The aim is to find, among 8 crystals of space group P1, one with a band gap of 3.69 eV (tolerance 0.03 eV). Each candidate is calculated in turn with rVV10 in the unnamed code. Known mean nearest-neighbour distances from earlier calculations, per candidate:

| candidate | mean nearest-neighbour distance (Å) |
|---|---|
| AsTeS2 | 2.36 |
| PTeS2 | 2.24 |
| Ge2SnPbF8 | 2.05 |
| Ti3Te4S2 | 2.60 |
| ZnHg2S3 | 2.38 |
| SbTeS2 | 2.52 |
| AlIn3Se4 | 2.60 |
| In2TeSe | 2.81 |

In crystals of space group P1, the mean nearest-neighbour distance and band gap have mostly moved in opposite directions in earlier results: a larger mean nearest-neighbour distance, a smaller band gap. That is used to pick the next candidate.

I started with PTeS2. Result: 0.80 eV. The result is too low. Ge2SnPbF8, whose mean nearest-neighbour distance is 2.05 Å and so smaller, gives 3.71 eV. This crystal meets the target within the tolerance. Total: two runs.